Screening crystals of three elements for a target density

Among 11 crystals of three elements, we seek one whose density equals 10.85 g/cm³ within 0.30 g/cm³, evaluating the candidates one after another with PBE in VASP 6.6.1.

The mean atomic mass is already known for every candidate and is listed in the table below.

```
candidate  structure  mean atomic mass (u)
Mg2Si3N         Pmmm                 24.48
LuAg3O3         R-3m                 78.08
Cd2TeSe5      I4/mmm                 93.41
CuAu2Rh5          P1                121.50
Ru2Si2N       P6/mmm                 54.46
Zr2NbC3         Cmmm                 51.90
LaAl3N2         R-3m                 41.31
Ca9Mg2Si5         P1                 34.36
HfWSi3          C222                 89.32
Mg2CdTe3      P6_3mc                 90.64
Ga4As3N        I-42m                 64.71
```

Among crystals of three elements, a higher mean atomic mass has mostly gone with a higher density in earlier results, which helped direct the search.

The search starts with Mg2Si3N, for which the density is 2.53 g/cm³.

The value falls short of the target, so the next candidate has a higher mean atomic mass. This is Mg2CdTe3, with 90.64 u, and it gives 4.29 g/cm³.

The result is below the target, so CuAu2Rh5, with a higher mean atomic mass of 121.50 u, is calculated next and gives 13.64 g/cm³.

With the result too high, the search moves to Cd2TeSe5, whose mean atomic mass of 93.41 u is lower, and obtains 6.34 g/cm³.

After four runs, no untried candidate remains with a mean atomic mass between 93.41 u and 121.50 u, which is the interval where the results and the guiding rule place the wanted crystal. Of the crystals computed, CuAu2Rh5 came closest, with 13.64 g/cm³.